This section searches 11 crystals of three elements for a band gap of 3.663 eV within 0.100 eV, calculating one candidate at a time with revPBE in SIESTA 5.4.2. Before these calculations, the structures were relaxed with PBE+D3(BJ). The following table lists the candidates together with the mean atomic mass of each, already known.

```
candidate         mean atomic mass (u)
MoSnS4 (Cm)                       57.1
Fe2TeSe (P4/nmm)                  79.6
InB5N6 (Amm2)                     21.1
ScAlCl6 (R3)                      35.6
ZrHfSe4 (P-3m1)                   97.6
TaSnTe4 (P2/m)                   135.0
TaTeS (R3m)                      113.5
GePbBr6 (P312)                    94.9
ZrHf2S6 (C2/m)                    71.2
GePbCl6 (P312)                    61.6
LuScCl6 (R3)                      54.1
```

Earlier results for crystals of three elements show that those with a higher mean atomic mass mostly have a smaller band gap. This guides the choice of the next candidate. The search begins with GePbCl6. Its band gap is 2.216 eV. The value lies below the target. Choosing a lower mean atomic mass, the next candidate is ScAlCl6 at 35.6 u, giving 3.695 eV. This is the crystal that was looked for, and the search stops here.